The goal here is to find the pressure at which PHF2 (P2_12_12_1) has a lattice parameter b of 6.02 Å, within 0.02 Å. We answer this with rev-vdW-DF2, using VASP 6.6.1. Keep in mind that the settings are fixed in advance. Only 0, 1.5, 3 and 6 GPa can be used.

The search begins with a run at 0 GPa, which gives 6.22 Å.

At this point the value is too high. It is known that pressure usually shortens the lattice parameters, so the search moves to 1.5 GPa. The result there is 6.02 Å.

This is within the tolerance, so the search ends after two runs.